The question is which biaxial strain in the (10-10) plane gives CoNiCu (P3m1) a volume per atom of 10.314 Å³, within 0.020 Å³. Runs at several settings with LDA in VASP answer it. For reference, the available settings are -1.5, -0.75, 0, +0.75 and +1.5 %, and no others.

The search starts at +0.75 %, with a result of 10.403 Å³. A value that is too high calls for a change of setting, and stretching a crystal usually gives it more volume. The next choice is 0 %, with a result of 10.313 Å³. The value is now close enough to 10.314 Å³, and the search ends after two runs.